# Looking through crystals that contain barium for a target value of volume per atom

Using UPET 0.3.1 with PET-MAD-S 1.6, candidates among 10 crystals that contain barium are calculated one by one until one has a volume per atom of 24.519 Å³, within 0.700 Å³. For each candidate the table gives the mean atomic mass, which is known beforehand.

| candidate | structure | mean atomic mass (u) |
|---|---|---|
| KBa | CsCl type | 88.2 |
| Ba4P2O | Cmce | 89.6 |
| Ba2AuPtAs2 | P-6m2 | 136.1 |
| BaLiF3 | cubic perovskite | 40.3 |
| BaHfSb2S2 | P4mm | 103.9 |
| BaSrTa2O6 | P4/mmm | 68.3 |
| BaZnF4 | Cmc2_1 | 46.5 |
| Ba2Cu2AsP | P-6m2 | 84.6 |
| BaZn2P2 | I4/mmm | 66.0 |
| Ba2LaTaO6 | Fm-3m | 69.1 |

Guide for the choice: in earlier results for crystals that contain barium, mean atomic mass and volume per atom mostly rise together.

1. Starting with KBa, the volume per atom comes out at 67.730 Å³.
2. Since the value is too high, a crystal with a lower mean atomic mass is chosen next. This is BaLiF3, with 40.3 u, and it gives 12.630 Å³.
3. On a linear estimate, the required mean atomic mass is about 50.6 u. The nearest remaining crystal, BaZnF4 with 46.5 u, gives 14.753 Å³.
4. The last two results, joined by a straight line, point to a mean atomic mass of about 75.0 u. Taking Ba2LaTaO6, at 69.1 u, gives 16.356 Å³.
5. To bring the value up, Ba2Cu2AsP is chosen (mean atomic mass 84.6 u, higher). Result: 24.226 Å³.

This is the crystal that was looked for, so the search stops here.